**Determining the biaxial strain in the (10-10) plane that yields a target volume per atom in Y2ScInN4 (R-3m)**

The question considered here is which biaxial strain in the (10-10) plane brings the volume per atom of Y2ScInN4 (R-3m) to 14.087 Å³, to within 0.030 Å³. It is answered by calculations in VASP 6.6.1 with PBE. Runs were possible at 0, +1, +2 and +3 % only, and the discussion below is confined to these settings.

As a starting point, the calculation at +2 % gives 13.872 Å³. At +3 %, the calculation gives 14.068 Å³. This setting was selected because the preceding value was too low and because stretching a crystal usually gives it more volume. This lies within the tolerance, and the search therefore ends after two runs.